Adjusting strain along [0001] under uniaxial stress to reach a target density in GaInN2 (P3m1)

The question is: what strain along [0001] under uniaxial stress brings the density of GaInN2 (P3m1) to 6.73 g/cm³, to within 0.01 g/cm³? The calculations use PET-OMAD-S+D3(BJ) in UPET. Runs can be done at -1.2, 0, +1.2 and +2.4 %, and at no other setting.

The first setting tried is 0 %, which gives 6.69 g/cm³. The next run uses −1.2 % and gives 6.73 g/cm³. This choice follows from two facts: the value so far is too low, and stretching a crystal usually lowers its density. This result is within the tolerance, and the search ends after two runs.